## Screening crystals of two elements for a given maximum atomic spin moment

The task is to pick out, from 11 crystals of two elements, a crystal whose maximum atomic spin moment is 2.79 μB within 0.10 μB. Candidates are run one after another with PBE in CP2K.

Previously calculated density of states near the Fermi level per candidate:

| candidate | DOS within 0.2 eV of the Fermi level (states/eV per atom) |
|---|---|
| FeCo (Imma) | 0.6 |
| NiPt (P-3m1) | 1.9 |
| CoMo (WC type) | 1.1 |
| FeSb2 (Pnnm) | 0.7 |
| FePt (R-3m) | 0.8 |
| RuMo (CsCl type) | 1.8 |
| Fe3Ni (Cu3Au type) | 1.1 |
| CrTe (rock salt) | 0.4 |
| CoRh (P-3m1) | 1.3 |
| Fe3Ni5 (Pmm2) | 1.0 |
| Mn2Ni3 (Immm) | 0.8 |

Guide for the search: among crystals of two elements, the density of states near the Fermi level and the maximum atomic spin moment have mostly moved in opposite directions in earlier results, a higher density of states near the Fermi level going with a smaller maximum atomic spin moment. First candidate: FePt, maximum atomic spin moment 2.99 μB. Too high, so next a crystal with a higher density of states near the Fermi level: Fe3Ni5 (density of states near the Fermi level 1.0 states/eV per atom), which gives 2.82 μB. Target reached: Fe3Ni5 gives 2.82 μB. Done in two runs.